Calculations with Stillinger-Weber in LAMMPS 22 Jul 2025 are used to find the share of Cd replaced by Hg at which Cd5Te4Se (I-4) has a longitudinal speed of sound of 2.819 km/s, to within 0.030 km/s. At settings other than 20, 60, 80 and 100 %, no runs could be done.

At 60 %, the first calculation gives 3.062 km/s. This lies above the target. To find out which way to go, a second run is made at 100 %, and it gives 2.808 km/s. The result lies close enough to 2.819 km/s to count as a match, and the search stopped here. An interpolation between the runs gives about 98.3 % as the setting for exactly 2.819 km/s.